**Finding the pressure at which NiSe (NiAs type) reaches a wanted Fermi velocity**

For NiSe (NiAs type), we ask which pressure gives a Fermi velocity of 4.08 ×10⁵ m/s, with a tolerance of 0.01 ×10⁵ m/s, and answer it with r2SCAN runs in VASP 6.6.1. Runs can be performed at 0, 2.5, 5 and 7.5 GPa, but not at any intermediate setting.

We start at 2.5 GPa, which gives 4.14 ×10⁵ m/s. This is too high, and one run does not show which way to go, so we try 0 GPa, which gives 4.09 ×10⁵ m/s. This lies within the tolerance, which completes the search.